# Tuning MnNi (CsCl type) to a target mean nearest-neighbour distance by way of the pressure

For MnNi (CsCl type), the pressure is varied until the mean nearest-neighbour distance is 2.471 Å within 0.003 Å. Each run is a PBEsol calculation in GPAW. The settings open to us are limited to 0, 4, 8 and 16 GPa.

Run one is at 16 GPa and gives 2.428 Å.

Pressure usually brings the atoms closer together. With the current value too low, that points to 4 GPa, which gives 2.472 Å. This is within the tolerance, so the search ends.